The search covered 10 films with (100) faces, and the aim was a band gap of 2.60 eV, within 0.07 eV. The band gap was obtained for each candidate in turn with HSE06 in the unnamed plane-wave code. Previous calculations supplied the mean nearest-neighbour distance of all candidates, which are set out in the following table.

```
candidate	crystal structure	film	mean nearest-neighbour distance (Å)
ZnHgSe2(100)	Pna2_1	10.7 Å	2.4702
CdAg2SiS4(100)	I-42m	11.0 Å	2.2464
Ag2SiSe3(100)	Cmc2_1	12.0 Å	2.3745
MgAg2GeTe4(100)	I-42m	12.7 Å	2.6386
TeO2(100)	P2_12_12_1	4.3 Å	1.8767
Mg2AlAgS4(100)	I-42m	5.7 Å	2.2787
Ag3AsS4(100)	Pmn2_1	7.7 Å	2.2905
ZnGeO3(100)	Pnma	10.1 Å	1.8696
Cd3Hg2SeS4(100)	I-4m2	4.2 Å	2.4743
CdHgS2(100)	Pna2_1	10.8 Å	2.4827
```

Among films with (100) faces, a larger mean nearest-neighbour distance had mostly gone with a smaller band gap in earlier results. The choice of candidates followed this trend. The first candidate was TeO2(100), whose band gap came out at 4.84 eV. The value lay above the target. The next candidate therefore had a larger mean nearest-neighbour distance: Ag2SiSe3(100), with 2.3745 Å, which gave 2.14 eV. A straight line through the two most recent results met the target at a mean nearest-neighbour distance of about 2.2897 Å. Since Ag3AsS4(100) came nearest with 2.2905 Å, it was taken next and gave 2.66 eV. This result met the target of 2.60 eV within the tolerance, so the crystal sought had been identified after three runs.